### Looking through crystals of three elements for a given longitudinal speed of sound

So here's the problem: of 12 crystals of three elements, which one has a longitudinal speed of sound of 3.30 km/s, to within 0.10 km/s? We'll compute the longitudinal speed of sound one candidate at a time, with PBEsol in VASP. We start with the mean atomic mass, which is known for all of them.

\begin{tabular}{lr}
\hline
candidate & mean atomic mass (u) \\
\hline
Si3Ge3N8 (R-3m) & 29.59 \\
Cs2BrCl (R-3m) & 95.29 \\
Ag2AuSn (P-3m1) & 132.85 \\
Ga2IrRu (Heusler) & 108.18 \\
PtGeO2 (R-3m) & 74.93 \\
Hg6SeS5 (P3m1) & 120.23 \\
Pd3PtAs8 (R-3) & 92.81 \\
In4NiAg (P4/mmm) & 104.31 \\
CsZnP (P-6m2) & 76.42 \\
TaGaO4 (P2/c) & 52.44 \\
K2PdO2 (Immm) & 43.32 \\
NbCo2Ag (Pm-3m) & 79.66 \\
\hline
\end{tabular}

The choice is guided by earlier results for crystals of three elements, in which a higher mean atomic mass mostly came with a lower longitudinal speed of sound.

We start with K2PdO2, and its longitudinal speed of sound comes out at 4.24 km/s. Since that's too high, we look for a higher mean atomic mass. For TaGaO4 the mean atomic mass is 52.44 u, and the result is 6.36 km/s. Against what the rule of thumb suggests, TaGaO4 takes us further from the target, which shows the mean atomic mass isn't the whole story. Since that's too high, we look for a higher mean atomic mass. For In4NiAg the mean atomic mass is 104.31 u, and the result is 3.71 km/s. Fitting a straight line through the last two results gives a mean atomic mass near 112.34 u. We pick Ga2IrRu, at 108.18 u, the nearest one left, and get 5.36 km/s. The rule of thumb doesn't hold for Ga2IrRu: the result got further from the target, so other things matter besides the mean atomic mass. Since that's too high, we look for a higher mean atomic mass. For Ag2AuSn the mean atomic mass is 132.85 u, and the result is 3.32 km/s. This result falls within the tolerance, which makes this crystal the one being looked for.